This search covers 16 crystals that contain indium. The target formation energy is -1.84 eV/atom, with a tolerance of 0.10 eV/atom. One candidate at a time is calculated with PBE+U, using VASP.

The following table gives one known value per candidate, the mean atomic mass.

```
candidate          structure  mean atomic mass (u)
GdIn3AgRh               Pmma                118.75
InFe6O8                Fm-3m                 38.53
GdIn6Ag6                C2/m                114.88
CsInFeF6                Imma                 46.40
Zn3InFeO6                 Cm                 42.07
InNiF3      cubic perovskite                 46.10
Mn2In3FeO9            Cmc2_1                 43.61
NaInCoF6                P321                 34.53
CsVInO4                 Imm2                 51.81
V2In2Tl2O7             P-3m1                 65.56
Ca3InCoO6               R-3c                 35.45
ZrMnInF7                Cmcm                 39.40
Gd2In8Ni              P4/mmm                117.43
MnInO3                P6_3cm                 43.55
CsV2InO7                P2/c                 41.96
Sr2VInO5                Ima2                 46.78
```

Among crystals that contain indium, a higher mean atomic mass mostly goes with a higher formation energy. Earlier results show this. We use it to choose the next candidate. First, InNiF3 is calculated. Its formation energy is -2.13 eV/atom. The value lies below the target. So the next candidate should have a higher mean atomic mass. We take Sr2VInO5, whose mean atomic mass is 46.78 u. The result is -2.63 eV/atom. The result for Sr2VInO5 moved away from the target. This goes against the rule of thumb. So the mean atomic mass is not all that counts. The search goes on. Since the result is too low, the next candidate has a higher mean atomic mass. It is V2In2Tl2O7, whose mean atomic mass is 65.56 u. The calculation gives -1.84 eV/atom. This value is close enough to -1.84 eV/atom. The search is complete after three runs.